At which biaxial strain in the (0001) plane does the strain normal to the plane of MgZn2Cd3S6 (P3m1) reach 0.7 %, within 0.1 %? PBE calculations in VASP are used to find out. Runs are available only at -2, -1, +1 and +2 %.

We begin at −2 % and obtain 1.5 %.

Because a crystal that is stretched in a plane usually gets thinner across it, a value that is too high calls for a move toward −1 %. That run gives 0.7 %.

This is within the tolerance, and the search ends.